For Ga2SbAs (P3m1), I want the share of As replaced by P that puts the lattice parameter c at 6.9582 Å, within 0.0060 Å. The runs use PBE in the unnamed plane-wave code. The available settings are 0, 33.3, 66.7 and 100 %, and I have no runs between them.

Starting at 100 %, I get 6.8361 Å. The first run uses the setting at one end of the range and gives a value that is too low. Only settings on one side remain, so 66.7 % comes next. It gives 6.8751 Å.

That moved in the right direction but fell short, so the next run is at 33.3 %, further on, with 6.9168 Å. The last two runs, joined by a straight line, point to about 0 %. I take 0 % as the nearest setting and obtain 6.9614 Å. That is close enough to the target of 6.9582 Å, and the search ends here.

The table below lists all runs described above, in the order I made them.

| share replaced (%) | c (Å) |
|---|---|
| 100 | 6.8361 |
| 66.7 | 6.8751 |
| 33.3 | 6.9168 |
| 0 | 6.9614 |